The question considered here is at which pressure the volume per atom of CoNi4Cu2Pt (P3m1) reaches 11.102 Å³, to within 0.030 Å³. It is answered by calculations with EAM in LAMMPS. It should be understood that results can be obtained solely at 0, 2.5, 5 and 7.5 GPa.

A first calculation at 0 GPa yields 11.599 Å³. At this stage the result is too high. It is known that pressure lowers the volume per atom, and the search therefore moves to 5 GPa, where the value is 11.248 Å³. A straight line through the last two runs reaches the target at about 7.1 GPa. The nearest available setting is 7.5 GPa, which gives 11.098 Å³. This value lies within the tolerance, so no further runs are needed.

The runs described above are listed below in the order in which they were carried out.

\begin{tabular}{lr}
\hline
pressure (GPa) & volume per atom (Å³) \\
\hline
0 & 11.599 \\
5 & 11.248 \\
7.5 & 11.098 \\
\hline
\end{tabular}